Worked exercise: using MACE-MPA-0 in MACE, determine the pressure for which the volume per atom of CaCO3 (R-3c) equals 12.279 Å³ to within 0.040 Å³. The calculations can be carried out only at the following settings: 0, 2, 4 and 6 GPa.

The first run, at 0 GPa, gives 12.618 Å³. Our value is too high at this stage. Since pressure lowers the volume per atom, the next setting to try is 2 GPa, and it gives 12.287 Å³. The value is now close enough to 12.279 Å³, and no further runs are needed.